### Finding the isotropic strain that gives C (P-3m1) the wanted shortest interatomic distance

Which isotropic strain gives C (P-3m1) a shortest interatomic distance of 1.441 Å, within 0.003 Å? Calculations with r2SCAN+rVV10 in the unnamed code settle this. The workflow accepts only -1.89, 0, +0.57, +1.49 and +2.05 % as settings, so the answer has to come from this list.

The first run, at 0 %, gives 1.418 Å.

So far the result is too low. We know that stretching the lattice lengthens the bonds, so the next run uses +0.57 % and gives 1.426 Å.

A straight line through the last two runs reaches the target at about +1.64 %. The nearest available setting is +1.49 %, which gives 1.439 Å.

This meets the target of 1.441 Å within the tolerance, which ends the search after three runs.